We searched 12 crystals of space group P-3m1 for one with a mean nearest-neighbour distance of 2.4271 Å, within 0.0300 Å, computing the mean nearest-neighbour distance of each candidate in turn with PET-OMat-S+D3(BJ) in UPET.

Below, each candidate is shown with its known mean atomic mass.

```
candidate     mean atomic mass (u)
YGa5N6                        43.5
YAl5N6                        25.7
Y2O3                          45.2
Mg2In2Te2Se3                  85.6
Gd2O3                         72.5
Al4SeS3                       35.4
AlGaCu2O4                     36.0
YIn5N6                        62.3
W2Se3S                       106.1
Mg3P2                         27.0
Pt3SnS8                       80.0
ZrP2H2O6                      22.8
```

Earlier results for crystals of space group P-3m1 show that those with a higher mean atomic mass mostly have a larger mean nearest-neighbour distance, which guides the choice among these candidates. The search began with Gd2O3, with a result of 2.3107 Å. Since the result is too low, we chose Pt3SnS8, whose mean atomic mass is higher at 80.0 u, and obtained 2.4104 Å. With this the target of 2.4271 Å is met within the tolerance, and this crystal is the answer.